# Selecting from crystals that contain vanadium by formation energy

Here the search runs over 12 crystals that contain vanadium, seeking a formation energy of -0.458 eV/atom within 0.070 eV/atom. We compute one candidate at a time, with PBE in VASP 6.6.1. The mean nearest-neighbour distance of each candidate is known from earlier calculations and is listed below.

| candidate | mean nearest-neighbour distance (Å) |
|---|---|
| VCo2NiSi2 (Pmc2_1) | 2.3021 |
| Ta4VC5 (R-3m) | 2.2013 |
| HfVN2 (P-3m1) | 2.1783 |
| NbVO4 (I4_1md) | 1.9659 |
| TaVP2 (Imm2) | 2.4429 |
| TaVMo2C4 (R3m) | 2.1538 |
| VInO3 (R32) | 2.0569 |
| V6GeSn (Pm-3) | 2.4116 |
| ScVSiGe (Pm) | 2.5378 |
| V2Se5 (Cmmm) | 2.4047 |
| Ta3Nb2VN6 (P31m) | 2.0498 |
| VW2Ge6 (C2/m) | 2.6768 |

The choice is guided by what earlier results show for crystals that contain vanadium, namely that a larger mean nearest-neighbour distance mostly comes with a higher formation energy.

For the first candidate, V6GeSn, the calculation gives -0.186 eV/atom.

The value exceeds the target, so we turn to a crystal with a smaller mean nearest-neighbour distance. For VCo2NiSi2, at 2.3021 Å, the result is -0.463 eV/atom.

So this crystal is the answer, matching -0.458 eV/atom closely enough.